Among 10 crystals that contain selenium, we look for one with a band gap of 0.22 eV within 0.05 eV. PBE+D3 calculations in CP2K 2026.2 handle one candidate after the other.

Below, we list the mean atomic mass that is already known for each candidate.

| candidate | structure | mean atomic mass (u) |
|---|---|---|
| Na7LiSe4 | P-43m | 40 |
| Ga4TeSe3 | P3m1 | 80 |
| ZnCdTeSe | P3m1 | 96 |
| BiSb3Se6 | R3m | 105 |
| Hg3TeSeS | P3m1 | 140 |
| ZnSe | P6_3mc | 72 |
| SnSeS | P6_3mc | 77 |
| Sn2Se3S | P-3m1 | 84 |
| Ag2Se | Pn-3m | 98 |
| Cd7HgTe2Se6 | Amm2 | 107 |

The search draws on a trend from earlier results: crystals that contain selenium with a higher mean atomic mass mostly have a smaller band gap.

First, we calculate Na7LiSe4 and obtain 2.06 eV. To bring the value down, the next candidate is Cd7HgTe2Se6, with a higher mean atomic mass of 107 u. It gives 0.21 eV. With this result inside the tolerance, the search is complete.